Finding the biaxial strain in the (010) plane that gives TiWO5 (Amm2) the wanted mean nearest-neighbour distance

Here we search for the biaxial strain in the (010) plane at which the mean nearest-neighbour distance of TiWO5 (Amm2) equals 1.882 Å to within 0.001 Å, using PBE in the unnamed code. We can only run the calculation at -1.2, 0, +1.2 and +2.4 %.

To begin with, we calculate at 0 % and get 1.890 Å.

So far the result is too high. We know that stretching a crystal usually moves its atoms apart, and that points the search toward -1.2 %. The run with -1.2 % gave 1.882 Å. That falls within the tolerance, which finishes the search after two runs.